Our target is a minimum optical phonon frequency of 205.69 cm⁻¹, with a tolerance of 5.00 cm⁻¹, somewhere among 11 crystals with the Heusler structure. We calculate the candidates one by one with PET-OMat-S in UPET 0.3.1.

The following table gives the bulk modulus for each candidate, as obtained in earlier calculations.

| candidate | bulk modulus (GPa) |
|---|---|
| TmInFe2 | 54.12 |
| Ta2CoMo | 201.17 |
| LiAl2Rh | 118.32 |
| Zr2MnAl | 124.58 |
| FeOs2Sn | 222.22 |
| Al2CoNi | 160.87 |
| MgInAg2 | 69.26 |
| CuAgPd2 | 132.22 |
| MnAlFe2 | 227.55 |
| TaAlFe2 | 220.70 |
| Ac2ZnGe | 44.30 |

Earlier results for crystals with the Heusler structure show that those with a higher bulk modulus mostly have a higher minimum optical phonon frequency. This guides which candidate to try next. The search begins with MgInAg2, whose minimum optical phonon frequency is 78.72 cm⁻¹. Too low, so we choose a higher bulk modulus. The next candidate is TaAlFe2 (220.70 GPa), which gives 209.09 cm⁻¹. Since this matches 205.69 cm⁻¹ within the tolerance, the search ends with this crystal.